Here we have 8 crystals of the CsCl type that contain gold, and we want the one whose formation energy is -0.232 eV/atom, within 0.040 eV/atom. We'll compute formation energy candidate by candidate with r2SCAN in GPAW.

Let's start from what we have: the volume per atom of every candidate, known from earlier calculations.

<table>
<tr><th>candidate</th><th>volume per atom (Å³)</th></tr>
<tr><td>LuAu</td><td>21.54</td></tr>
<tr><td>AuPt</td><td>16.63</td></tr>
<tr><td>CuAu</td><td>14.71</td></tr>
<tr><td>ZnAu</td><td>15.76</td></tr>
<tr><td>AuIr</td><td>16.11</td></tr>
<tr><td>AlAu</td><td>16.20</td></tr>
<tr><td>MgAu</td><td>17.61</td></tr>
<tr><td>YAu</td><td>23.03</td></tr>
</table>

Here's a helpful pattern: among crystals of the CsCl type that contain gold, the volume per atom and the formation energy tend to move in opposite directions. A larger volume per atom mostly means a lower formation energy. Starting with MgAu, the result is -0.622 eV/atom. Too low. Next is ZnAu, whose volume per atom is smaller at 15.76 Å³, and it gives -0.222 eV/atom. So the search stops here: this crystal is the one, found after two runs.